A value of the biaxial strain in the (0001) plane is looked for at which the density of MoSe2 (P6_3/mmc) lies within 0.010 g/cm³ of 7.303 g/cm³. The calculations are done in CP2K 2026.2 with LDA. For this question, the settings at which runs can be carried out are -2.25, -1.5, -0.75 and 0 %, and no others.

First, the calculation is run at 0 %, giving 7.141 g/cm³. The result obtained so far is too low. This can be corrected by using the fact that stretching a crystal usually lowers its density. On that basis −1.5 % is chosen, giving 7.300 g/cm³. With 7.300 g/cm³ at −1.5 %, the target of 7.303 g/cm³ is met, after two runs in total.